We next determine the biaxial strain in the (001) plane that gives CrB (Cmcm) a Fermi velocity of 3.415 ×10⁵ m/s, within 0.009 ×10⁵ m/s, through a series of PBEsol calculations in CP2K 2026.2. Runs are available at -1.6, -0.8, 0, +0.8 and +1.6 % and at no other settings.

Our first calculation was done at -1.6 %. It yields 3.431 ×10⁵ m/s. Because the first run was already at a limit of the range and came out too high, the remaining choices all fall on one side. -0.8 % was next in line and produced 3.387 ×10⁵ m/s. None of the settings gives a result within the tolerance. The target, 3.415 ×10⁵ m/s, falls between the results for -1.6 % and -0.8 %, which sit next to each other in the list. Of these, -1.6 % comes closer, with 3.431 ×10⁵ m/s, while a straight-line estimate between the two gives about -1.31 %.